We want the pressure at which SrTi2SnO6 (P4/mmm) has a mean nearest-neighbour distance of 2.0961 Å, give or take 0.0008 Å. The runs below use PBEsol in Quantum ESPRESSO 7.5. The choice is limited to 0, 1.5, 3 and 4.5 GPa, so any answer has to be one of those.

The first run, at 0 GPa, gives 2.1072 Å. At this point the result is too high. The physics helps here: pressure usually brings the atoms closer together. So 3 GPa is the sensible next step, and it returns 2.0965 Å. That meets the target within the tolerance, and the search ends here.